Target: a mean nearest-neighbour distance of 2.7276 Å for NaSr2CBr (P4mm), within 0.0004 Å. The strain along [100] under uniaxial stress is varied, and each run is calculated with PET-MAD-S 1.6 in UPET. Only the settings -0.75, 0, +0.75 and +1.5 % are accessible to the calculations.

The first run, at +0.75 %, gives 2.7334 Å. Because stretching a crystal usually moves its atoms apart, a value that is too high points to the next setting, −0.75 %. It gives 2.7275 Å. The result meets the target of 2.7276 Å within tolerance, so the search stops here, after two runs. An interpolation between runs gives about −0.725 % for exactly 2.7276 Å.